**Target static permittivity for ZnSnO3 (R3c): search over strain along [1-100] under uniaxial stress**

The aim is to find the strain along [1-100] under uniaxial stress at which ZnSnO3 (R3c) has a static permittivity of 16.07, to within 0.10. Calculations use r2SCAN in the unnamed code. We can run the calculation at 0, +1.5, +3 and +4.5 %, but not at any other setting.

Starting from 0 %, the calculation returns 15.80.

Run one was made at the edge of the available settings. Its value was too low, which leaves settings on one side only. Setting +3 % comes next and gives 16.83.

With the target bracketed by 0 % and +3 %, we choose +1.5 % in between and obtain 16.29.

Neither 0 % nor +1.5 % meets the tolerance, although the target of 16.07 lies between their results and the two settings are neighbours. The closest result is 16.29, from +1.5 %. Drawing a straight line between both results gives about +0.8 % for the target.